**Determination of the pressure that yields a prescribed Drude plasma energy in Ba (bcc)**

A sequence of runs with PBE in Elk 10.4.9 is carried out to identify the pressure at which the Drude plasma energy of Ba (bcc) equals 3.6 eV within 0.1 eV. The calculations were carried out on structures that had already been relaxed with PBEsol. The settings considered here are restricted to 0, 1.5, 3 and 4.5 GPa.

A first calculation at 0 GPa gives 3.1 eV. The first calculation used the setting at one end of the range and gave a value below the target. The search was accordingly restricted to the remaining side, where 1.5 GPa yielded 3.5 eV. This meets the target: at 1.5 GPa, a value of 3.5 eV is obtained, after two runs in total.